## Finding a crystal with a set density among crystals that contain hafnium

Among 8 crystals that contain hafnium, one with a density of 6.673 g/cm³ is sought. The tolerance is 0.100 g/cm³. Candidates are calculated one after another with PBE+D3(BJ) in the unnamed plane-wave code.

The following table gives the mean atomic mass of each candidate, known beforehand.

\begin{tabular}{lr}
\hline
candidate & mean atomic mass (u) \\
\hline
ZrHf2WSe3S5 (Pm) & 85.8 \\
HfTiCl8 (P2) & 51.0 \\
Hf2TeSeS2 (P3m1) & 104.6 \\
Hf5Se3S7 (P3m1) & 90.3 \\
HfPt3Se8 (C2/m) & 116.3 \\
ZrHfTe2Se2 (Cm) & 113.8 \\
ZrHf2Nb2S10 (Cm) & 63.6 \\
ZrHfSn2S8 (Pm) & 63.6 \\
\hline
\end{tabular}

For crystals that contain hafnium, earlier results link mean atomic mass and density. A higher value of one mostly comes with a higher value of the other. The choice of candidates follows this.

ZrHf2Nb2S10 is calculated first. It gives 5.236 g/cm³. The result is too low. So the search turns to a higher mean atomic mass. The choice is ZrHf2WSe3S5, at 85.8 u. Its result is 6.690 g/cm³. The result matches the target of 6.673 g/cm³ within the tolerance. The search ends with this crystal.